Strain along [001] under uniaxial stress as a control on the minimum direct gap of YSc2InN4 (I-4m2)

We ask at which strain along [001] under uniaxial stress the minimum direct gap of YSc2InN4 (I-4m2) reaches 0.694 eV, within 0.006 eV, and answer this with PBE calculations in FLEUR. The structures used here had previously been relaxed with PBEsol. No settings other than -3, -2, -1 and 0 % were considered in the runs.

The first run, at 0 %, gives 0.760 eV. With the extreme setting already giving too high a value, the search can only proceed in one direction. The next run therefore uses -2 %, and the value it gives is 0.697 eV. That result is close enough to the target, so no further runs are needed. In total the search took two runs.